We look for a mean nearest-neighbour distance of 2.70 Å, within 0.03 Å, among 13 crystals that contain fluorine. The mean nearest-neighbour distance is calculated with SevenNet-l3i5 in SevenNet, one candidate at a time. Here is the mean atomic mass of each candidate. These values are already known.

| candidate | mean atomic mass (u) |
|---|---|
| LiAu2F6 (P321) | 57.2 |
| BaSrNF (R3m) | 64.5 |
| CaCdF4 (Cmmm) | 38.1 |
| KCdF3 (cubic perovskite) | 41.7 |
| AlInCu2F8 (Immm) | 35.1 |
| AuPbOF (P4/nmm) | 109.8 |
| NbSe2F (Amm2) | 67.5 |
| Rb2NaCrF6 (Fm-3m) | 36.0 |
| Gd2CF2 (P-3m1) | 72.9 |
| PbClF (P6_3/mmc) | 87.2 |
| Rb2KInF6 (Fm-3m) | 43.9 |
| InCuF4 (Cmmm) | 42.4 |
| K2AuF4 (C2/m) | 50.2 |

Earlier results for crystals that contain fluorine show that those with a higher mean atomic mass mostly have a larger mean nearest-neighbour distance. We use this to guide the choice.

1. First up is CaCdF4, with a mean nearest-neighbour distance of 2.26 Å.
2. That is too low. So next we pick a crystal with a higher mean atomic mass: PbClF, at 87.2 u. It gives 2.72 Å.

The search is over after two runs: this crystal is the one we were looking for.